Which of 10 crystals that contain nitrogen has an elastic constant C13 of 50.92 GPa, within 4.00 GPa? The elastic constant C13 is calculated for one candidate at a time, with PET-OMAD-S in UPET. The formation energy of each candidate is known from earlier calculations and is listed in the following table.

```
candidate	formation energy (eV/atom)
Ti2ZnN2 (P4mm)	-0.933
NaN3 (R-3m)	-0.198
YSc2InN4 (R3m)	-1.442
ZrTa2N3 (P-62m)	-1.436
Ti2CdN2 (P4mm)	-0.939
YSc2InN4 (I4/mmm)	-1.394
CsN3 (P4/mmm)	-0.259
SiGe4SnN8 (R3m)	-0.256
Sc2Al2GaN5 (R3m)	-1.323
InBPN (P3m1)	-0.195
```

Among crystals that contain nitrogen, a higher formation energy has mostly been found together with a lower elastic constant C13 in earlier results. The search makes use of this.

Starting with Sc2Al2GaN5, the elastic constant C13 is found to be 94.19 GPa.

The result exceeds the target. The next candidate therefore has a higher formation energy: Ti2ZnN2 (-0.933 eV/atom), which gives 51.40 GPa.

The result falls within the tolerance, and the search among the crystals stops here after two runs.